Which of 8 crystals that contain aluminium has an effective hole mass of 2.26 mₑ, within 0.06 mₑ? To answer this, PBEsol+U calculations are run in VASP 6.6.1 on one candidate after another. The crystal structures were not relaxed with the method used for the properties but, in a preceding step, with PBEsol. Earlier calculations give the band gap for each candidate, as shown in the following table.

| candidate | structure | band gap (eV) |
|---|---|---|
| Zn2AlGa3O8 | R-3m | 3.0 |
| LuAl2GaO6 | Cm | 3.1 |
| Sc3Zn2AlO8 | R-3m | 3.4 |
| Al3NO3 | R-3m | 4.1 |
| MgZnAl4Se8 | F-43m | 1.7 |
| Zn2AlIn3O8 | R-3m | 1.7 |
| AlCuSn2P4 | I-4 | 0.8 |
| MgAl2Se4 | spinel | 1.7 |

For crystals that contain aluminium, it is known from earlier results that the band gap and the effective hole mass mostly rise together: those with a larger band gap tend to have a larger effective hole mass. This served as a guide in choosing.

1. As a starting point, Zn2AlGa3O8 is calculated, giving an effective hole mass of 2.10 mₑ.
2. Since the result lies below the target, the next candidate should have a larger band gap. This is LuAl2GaO6, with 3.1 eV, and its calculation gives 2.29 mₑ.

This crystal is therefore the one that was sought, found after two runs.